## Volume per atom of ZnSnO3 (R3c) as a function of strain along [0001] under uniaxial stress

Search over strain along [0001] under uniaxial stress for ZnSnO3 (R3c). Target volume per atom: 11.22 Å³ ± 0.01 Å³. Method PBEsol+D3(BJ), program VASP. Runs are possible only at 0, +0.75, +1.5 and +2.25 %.

The first calculation, at 0 %, returns 11.14 Å³. Current result: too low. Because stretching a crystal usually gives it more volume, +1.5 % is the setting to try next. The run gives 11.22 Å³. This result is close enough to 11.22 Å³, and the search ends.